The question here is which biaxial strain in the (100) plane gives GaNi5P (P4/mmm) a mean nearest-neighbour distance of 2.3059 Å, within 0.0010 Å. We calculate the mean nearest-neighbour distance with r2SCAN, using the unnamed plane-wave code. Only the settings -1.6, -0.8, 0, +0.8 and +1.6 % are open to us for calculations.

At 0 %, our first run yields 2.3008 Å.

The current value is too low, and stretching a crystal usually moves its atoms apart. The next setting is therefore +1.6 %. It returns 2.3063 Å.

This lies within the tolerance of the target, so the search ends after two runs.

Interpolation between the runs places the exact value of 2.3059 Å at about +1.484 %.